Our target is a mean nearest-neighbour distance of 1.625 Å for SiO2 (P6_422), with a tolerance of 0.001 Å. The quantity to vary is the biaxial strain in the (0001) plane. Calculations are done with PBEsol in Quantum ESPRESSO. Runs are possible only at the settings 0, +1.5, +3 and +4.5 %.

At 0 %, the calculation gives 1.616 Å.

The value so far is too low. We know that stretching a crystal usually moves its atoms apart. This tells us which side to search. The next setting is +3 %, and it gives 1.625 Å. The tolerance is met. The search took two runs.